## Screening crystals with the rock-salt structure for a target formation energy

Out of 9 crystals with the rock-salt structure, the goal is one with a formation energy of -0.612 eV/atom, within 0.100 eV/atom. Candidates are calculated one after another with PW91 in SIESTA.

The mean nearest-neighbour distance of every candidate is available from previous calculations, listed below.

| candidate | mean nearest-neighbour distance (Å) |
|---|---|
| NbP | 2.5441 |
| ScS | 2.6073 |
| LaS | 2.9537 |
| SnC | 2.4404 |
| SiC | 2.0406 |
| TaC | 2.2428 |
| PdSi | 2.5384 |
| YS | 2.7664 |
| LuS | 2.6936 |

Among crystals with the rock-salt structure, a larger mean nearest-neighbour distance has mostly gone together with a lower formation energy in earlier results, and we can use that to pick candidates.

First up is ScS, with a formation energy of -2.033 eV/atom.

We are below the target, so I chose TaC, which has a smaller mean nearest-neighbour distance (2.2428 Å). The calculation gives -0.708 eV/atom.

So this crystal is the one, found after two runs.